PBEsol calculations in GPAW, done one candidate at a time, are used to find which of 9 crystals that contain zinc has a band gap within 0.05 eV of 0.53 eV. The atomic positions and cell shapes had already been relaxed with PBE, not with the method used for these calculations.

The following table lists the candidates together with their known mean atomic mass.

| candidate | structure | mean atomic mass (u) |
|---|---|---|
| ZnPbTe2 | P6_3mc | 131.9 |
| ZnHgSn2O6 | R3 | 59.9 |
| Mg4Zn4TeSe7 | Pm | 64.9 |
| MnZnPI | P3m1 | 69.5 |
| Mn2ZnTe4 | spinel | 98.0 |
| Zn4SeS3 | P3m1 | 54.6 |
| Zn3SiO5 | P4/nmm | 33.8 |
| ZnIn3Pt2 | R3m | 133.3 |
| Zn3Al2Pd3 | Pmm2 | 71.2 |

For crystals that contain zinc, earlier results suggest that the band gap is mostly smaller where the mean atomic mass is higher. We use this as a guide. Starting with MnZnPI, we obtain 0.00 eV. Since the result is below the target, the next candidate should have a lower mean atomic mass. We choose Zn3SiO5 (33.8 u), which gives 1.68 eV. From a straight line through the two most recent results, the target corresponds to a mean atomic mass of about 58.2 u. The closest remaining crystal is ZnHgSn2O6 (59.9 u), with a result of 0.53 eV. The result is within the tolerance, so this is the crystal we were looking for.